Which of 12 crystals that contain tantalum has a band gap of 2.3 eV, within 0.2 eV? The search answers this by calculating one candidate at a time with HSE06 in VASP. Before these calculations, all structures were relaxed with PBEsol. The following table gives the mean atomic mass of each candidate, known beforehand.

```
candidate              mean atomic mass (u)
TaPb2BiO6 (I4/m)                       90.0
La2TaNbO8 (P2)                         56.6
NaTaSe3 (R3c)                          88.2
Sc2TaNbO8 (Immm)                       41.0
Na2TaNbO6 (P4/m)                       41.6
Sr2ScTaO6 (Pmm2)                       49.7
TaFeSb (half-Heusler)                 119.5
TaPO5 (C2/m)                           41.7
TaNb4P5 (P-6m2)                        70.7
Sc2TaNbO8 (P2)                         41.0
TaNb2VO10 (Cm)                         41.3
ScTaO4 (P-4m2)                         48.3
```

The choice of candidates is guided by earlier results. For crystals that contain tantalum, those with a higher mean atomic mass mostly have a smaller band gap.

1. The search starts with TaFeSb. The result is 1.6 eV.
2. The target is higher than this. A lower mean atomic mass is needed. TaPb2BiO6, with 90.0 u, yields 2.3 eV.

This value is close enough to the target. No further crystal is checked.